### Adjusting biaxial strain in the (010) plane to reach a target mean nearest-neighbour distance for Nb8C5N (Cmmm)

Using VASP with LDA, we determined which biaxial strain in the (010) plane brings the mean nearest-neighbour distance of Nb8C5N (Cmmm) to 2.1380 Å, allowing a deviation of 0.0007 Å. Runs are available at -1.5, -1, -0.5 and 0 % and at no other settings.

A calculation at -1 % gives a value of 2.1335 Å.
Because stretching a crystal usually moves its atoms apart, a result that is too low points towards -0.5 %. The calculation at that setting gives 2.1380 Å.
With the target of 2.1380 Å now matched within the tolerance, the search ends after two runs.